Finding the strain along [001] under uniaxial stress that gives TiMo7 (C2/m) the wanted density

We want the strain along [001] under uniaxial stress that brings the density of TiMo7 (C2/m) to 10.042 g/cm³, allowing 0.005 g/cm³ either way. Calculations with LDA in Quantum ESPRESSO settle this. Calculations are only available at the following settings: -3, -2, -1 and 0 %.

We start at 0 %, which gives 9.981 g/cm³. With the value too low at this point, the physics helps: stretching a crystal usually lowers its density. Following that, the next setting is -2 %, which gave 10.045 g/cm³. This is close enough to the target of 10.042 g/cm³, and the search ends after two runs. For reference, interpolation between the runs gives about -1.91 % for exactly 10.042 g/cm³.